We looked for the share of K replaced by Na at which the reflectance at 589 nm of KHS (Pmc2_1) comes to 6.25 %, allowing a tolerance of 0.07 %. Each run used PBEsol (shifted to the HSE06 gap) in VASP. Calculations are available only at the following settings: 0, 25, 75 and 100 %.

The first run, at 25 %, gives 5.57 %.

Too low so far, and one point is not enough to choose a direction. The second run, at 0 %, gives 5.18 %.

From the last two runs, a linear estimate places the target at about 69 %. At 75 %, the closest available setting, the result is 6.26 %.

That meets the target within the tolerance, which ends the search after three runs.